## Which of the crystals that contain silicon has the wanted Young's modulus

This search covers 10 crystals that contain silicon. The target is a Young's modulus of 305.1 GPa, within 8.0 GPa, and each candidate gets its own rigid-ion Morse run in LAMMPS 22 Jul 2025.

The table lists the mean nearest-neighbour distance of each candidate from earlier calculations.

```
candidate   structure  mean nearest-neighbour distance (Å)
TiSiO4            I-4                               1.6394
ZrSiGe2O8        Pmmm                               1.8762
TiSi2SnO8       I-4m2                               1.6724
TiSiSn2O8        Immm                               1.8922
Si2GeSnO8         P-1                               1.8254
Sr2SiGeO6        Pmma                               2.0307
SrNiSi2O6        C2/c                               1.7261
Al2SiO5          C2/c                               1.7741
TiSiSn2O8         P-1                               1.8964
Si6GeSnO16       Fmmm                               1.8217
```

Among crystals that contain silicon, mean nearest-neighbour distance and Young's modulus mostly rise together: a larger mean nearest-neighbour distance tends to mean a higher Young's modulus. This guides our choice.

We calculate SrNiSi2O6 first and get 153.2 GPa. That falls short. A larger mean nearest-neighbour distance should help, so we take TiSiSn2O8 (P-1) with 1.8964 Å. It yields 316.6 GPa. A straight line through the last two results puts the target at a mean nearest-neighbour distance of about 1.8844 Å. Of the remaining crystals, TiSiSn2O8 (Immm) comes nearest (1.8922 Å). It gives 309.8 GPa. That is the crystal we were after. The search ends.